### Search over biaxial strain in the (0001) plane for a chosen band gap of SrCa2F6 (P-3m1)

At which biaxial strain in the (0001) plane does the band gap of SrCa2F6 (P-3m1) come to 9.371 eV, within 0.010 eV? This was determined from HSE06@PBE calculations in GPAW 26.7.0. Structural relaxation was done separately with PBEsol, and the relaxed structures were used as input. Only a fixed set of settings can be used for the runs, namely -3.6, -2.4, -1.2 and 0 %.

The first run, at -1.2 %, gives 9.307 eV. Too low a value is obtained. To find the direction, a further run was made at -3.6 %, with a result of 9.445 eV. The linear estimate based on the last two points is about -2.3 %. Since -2.4 % is the nearest setting that can be used, it was run next and yields 9.377 eV. That lies within the tolerance, and no further runs were needed.